Here the biaxial strain in the (001) plane serves as the setting to be tuned. The goal is a maximum zone-centre phonon frequency without LO shift of 743.41 cm⁻¹ for HfO2 (rutile), within 4.00 cm⁻¹, as calculated with PBE in VASP. The calculations are available only at the following settings: 0, +1.2, +2.4 and +3.6 %.

At 0 %, the result is 777.64 cm⁻¹.

The first run was made at an extreme setting. Its result was too high. This left only the settings on one side as candidates. The next choice was +1.2 %, which gave 755.99 cm⁻¹.

Following a straight line through the two latest results, the target should lie near +1.9 %. The run is made at +2.4 % and yields 734.61 cm⁻¹.

The target of 743.41 cm⁻¹ lies between the results for +1.2 % and +2.4 %. These two settings are neighbours among those available. Neither result lies within the tolerance. The closer of the two is +2.4 %, with 734.61 cm⁻¹. A straight line between the two results reaches the target at about +1.9 %.

All runs are collected in the following table. They appear in the order in which they were carried out.

```
strain (%)  max. phonon at Γ, no LO shift (cm⁻¹)
0                                         777.64
1.2                                       755.99
2.4                                       734.61
```